To find the biaxial strain in the (100) plane that brings the strain normal to the plane of NiSi (Pmmn) to 3.9 % (tolerance 0.4 %), we ran a series of PET-MAD-S 1.6 calculations in UPET 0.3.1. Only the settings -2.4, -1.2, +1.2 and +2.4 % are accessible in the present set of runs.

At +1.2 %, the initial calculation yields -2.5 %. At this stage the result was too low. It is known that a crystal that is stretched in a plane usually gets thinner across it, so -2.4 % was chosen next, giving 4.0 %. This lies within the tolerance, and the search for 3.9 % ended after two runs.